The aim is to find, among 15 crystals that contain nickel, one with a density of 9.6 g/cm³, within a tolerance of 0.2 g/cm³. The calculations use rSCAN in VASP 6.6.1 and are done one candidate at a time.

Before the search, we already know the mean atomic mass of each candidate, as listed below.

| candidate | mean atomic mass (u) |
|---|---|
| InNi2Sn (Heusler) | 87.73 |
| In2NiPd (P3m1) | 98.69 |
| In3Ni2Pd (Cmmm) | 94.71 |
| Sr2VNiO6 (P4/mmm) | 38.09 |
| CoNiSiGe (Pmmm) | 54.59 |
| Al2NiCu (Heusler) | 44.05 |
| TiNiWMo (F-43m) | 96.59 |
| LaNi2Si2 (I4/mmm) | 62.49 |
| BaNi2As2 (I4/mmm) | 80.91 |
| HfNi2Si2 (I4/mmm) | 70.41 |
| Ni2PtIrSi2Ge2 (Pm) | 88.26 |
| Fe2CoNi (P4/mmm) | 57.33 |
| InNi3 (Cu3Au type) | 72.72 |
| NiRuGe2 (P2_1/m) | 76.26 |
| FeNi3 (Cu3Au type) | 57.98 |

For crystals that contain nickel, earlier results suggest that a higher mean atomic mass usually comes with a higher density, and the search follows this.

1. Starting with Al2NiCu, we obtain 6.0 g/cm³.
2. Since the value falls short of the target, InNi2Sn was taken next because of its higher mean atomic mass of 87.73 u. The result is 9.5 g/cm³.

This crystal is the one the search was for. It took two runs to find it.